# The bulk modulus of B2SbAs (R3m) as a function of the strain along [0001] under uniaxial stress

At what strain along [0001] under uniaxial stress does the bulk modulus of B2SbAs (R3m) come to 117.43 GPa, within a tolerance of 0.60 GPa? This is settled by calculations at the PBEsol level in Quantum ESPRESSO 7.5. Calculations are, however, available only at -0.75, 0, +0.75 and +1.5 %, so the answer must be drawn from these settings alone.

We begin at 0 %, which gives 118.53 GPa. This is too high, and a single run does not show in which direction to proceed, so a second run is made at +1.5 %. It gives 112.77 GPa. The results at 0 % and +1.5 % fall on either side of the target. A run at the intermediate setting +0.75 % gives 115.65 GPa. The search ends without success. Settings 0 % and +0.75 % are adjacent and bracket the target of 117.43 GPa, yet both results fall outside the tolerance. Of these, 0 % comes closest, giving 118.53 GPa, and a straight line between the two results would meet the target at roughly +0.29 %.